Here we search 11 crystals of space group R-3m for a maximum zone-centre phonon frequency without LO shift of 928.5 cm⁻¹. The tolerance is 30.0 cm⁻¹. We calculate one candidate after the other with PET-OMAD-S in UPET 0.3.1.

We already know the bulk modulus of each candidate from earlier calculations:

| candidate | bulk modulus (GPa) |
|---|---|
| Zr2Hf3N5 | 255.41 |
| SrCa4S5 | 58.78 |
| Zr3Ge3N8 | 208.31 |
| K5Br2Cl3 | 17.69 |
| Zn3In2 | 51.00 |
| Ca2PI | 33.73 |
| Sc2GaIn2N5 | 191.00 |
| Al4C3 | 161.57 |
| CuIr | 258.80 |
| WMoB4 | 298.54 |
| Na4TlBrCl4 | 22.69 |

Earlier results give us a rule of thumb for crystals of space group R-3m. When the bulk modulus is higher, the maximum zone-centre phonon frequency without LO shift is mostly higher too. This guides which candidate we try. First up is K5Br2Cl3, with a maximum zone-centre phonon frequency without LO shift of 183.9 cm⁻¹. Too low. The next candidate should have a higher bulk modulus. We choose WMoB4, whose bulk modulus is 298.54 GPa, and get 912.0 cm⁻¹. That is close enough to 928.5 cm⁻¹. This crystal is the one we wanted.